To identify a crystal with an ionisation energy of 4.931 eV (tolerance 0.100 eV) among 11 films that contain germanium, r2SCAN+D3(BJ)-ATM calculations were run in the unnamed plane-wave code for one candidate at a time. The band gap of each candidate, known from earlier calculations, is listed below.

```
candidate         crystal structure             film  band gap (eV)
SiGeO4(100)                    Cmmm            6.1 Å          4.152
Si2GeSnC2(11-20)               P3m1            3.5 Å          0.804
SiGeN2O(001)                   P2_1           14.4 Å          3.256
GeO2(101)                    rutile           12.1 Å          2.455
CdGeAs2(110)                  I-42d            8.4 Å          0.811
MgGeN2(100)                  Pna2_1           13.8 Å          1.824
Al2SiGeO7(010)                   Cm            7.8 Å          3.667
SiGe4Sn(11-20)                 P3m1  4.1 Å, H-capped          2.167
ThGeO4(001)                  I4_1/a           11.5 Å          4.536
Cu2GeS3(010)                     Cc           17.0 Å          0.698
Ca2Ge3O8(110)                  C2/m           15.4 Å          3.774
```

Earlier results for films that contain germanium showed that those with a larger band gap mostly had a higher ionisation energy. This guided the choice of candidates.

The initial candidate, SiGe4Sn(11-20), gave an ionisation energy of 5.049 eV. The value was above the target. A crystal with a smaller band gap, MgGeN2(100) at 1.824 eV, was calculated next and yielded 4.995 eV. This crystal met the requirement, and the search ended after two runs.